Among 13 crystals that contain bismuth, I searched for one with a transverse speed of sound within 0.050 km/s of 1.399 km/s, calculating the candidates one at a time with PET-OMAD-S+D3(BJ) in UPET. Below, each candidate is listed with its known mean atomic mass.

| candidate | mean atomic mass (u) |
|---|---|
| GaBiTeO6 (P312) | 55.81 |
| Li2BiPO6 (R3) | 34.98 |
| Li2BiAsO6 (R3) | 39.38 |
| Li2NbBiO6 (R3) | 41.18 |
| BiPS4 (I-4) | 61.37 |
| AlGa3BiAs3 (Amm2) | 83.74 |
| GaBiSO6 (P312) | 45.20 |
| Li2BiSbO6 (R3) | 44.06 |
| GaWBiO6 (P312) | 62.06 |
| GaBiSeO6 (P312) | 50.41 |
| In5BiSb4 (R3m) | 127.01 |
| Mg3Bi2S2Cl8 (C2/m) | 55.91 |
| In4GeBi2Te (I-42m) | 134.68 |

For crystals that contain bismuth, earlier results indicate that a higher mean atomic mass mostly goes with a smaller value of transverse speed of sound, and I chose the candidates with this in mind.

1. A first run for BiPS4 gives 1.945 km/s.
2. Since the result is too high, the next candidate has a higher mean atomic mass. I chose GaWBiO6 (62.06 u), which gives 2.719 km/s.
3. Here the result for GaWBiO6 went against the rule of thumb, away from the target. Since the mean atomic mass does not settle it, the search continues. Since the result is too high, the next candidate has a higher mean atomic mass. I chose In4GeBi2Te (134.68 u), which gives 1.410 km/s.

This is the crystal sought, with a value that matches 1.399 km/s within the tolerance.